Search over thickness of a film with (11-20) faces for a target minimum direct gap of GeSe (R3m)

Calculations with PBEsol in Quantum ESPRESSO are used to find the thickness of a film with (11-20) faces at which the minimum direct gap of GeSe (R3m) comes to 0.76 eV, within 0.03 eV. The choice of setting is confined to 3.9, 7.8, 11.7 and 15.7 Å, as runs cannot be performed anywhere else.

A first run was made at 3.9 Å, giving 1.13 eV. The first run was made at an end of the available range, and the value obtained was too high. Only settings on one side therefore remain, and 11.7 Å is used next. A value of 0.68 eV is obtained.

The target lies between the results at 3.9 Å and 11.7 Å, so 7.8 Å was tried next. It gave 0.76 eV. This agrees with the target of 0.76 eV within the tolerance. The search is therefore completed, after three runs.